# Finding the pressure that gives SrF2 (fluorite) the wanted mean nearest-neighbour distance

I want to find the pressure at which SrF2 (fluorite) has a mean nearest-neighbour distance of 2.457 Å, to within 0.004 Å. The runs use r2SCAN in VASP 6.6.1. The calculations can be set up at 0, 2, 4, 6 and 8 GPa, and at no other settings.

The first run, at 0 GPa, gives 2.510 Å. The value so far is too high. Since pressure usually brings the atoms closer together, the next run moves to 2 GPa, which gives 2.489 Å.

The value changed the right way but not enough, so I go on to 6 GPa, which gives 2.454 Å. That is close enough to the target of 2.457 Å, and the search stops after three runs.